Calculations with MACE-MPA-0 (MACE) were used to establish which strain along [0001] under uniaxial stress brings the density of AlGa2As2P (P3m1) to 4.241 g/cm³, with a tolerance of 0.006 g/cm³. At -2.4, -1.2, 0, +1.2 and +2.4 %, and at no other setting, runs could be performed.

Starting at 0 %, the calculation yields 4.257 g/cm³.
The value obtained so far is too high. Since stretching a crystal usually lowers its density, the next run uses +1.2 %, which gives 4.228 g/cm³.
For the neighbouring settings 0 % and +1.2 %, the results lie on either side of 4.241 g/cm³, yet neither is close enough. The search therefore ends without a match. The nearest result, 4.228 g/cm³, belongs to +1.2 %, and a linear estimate puts the target at about +0.7 %.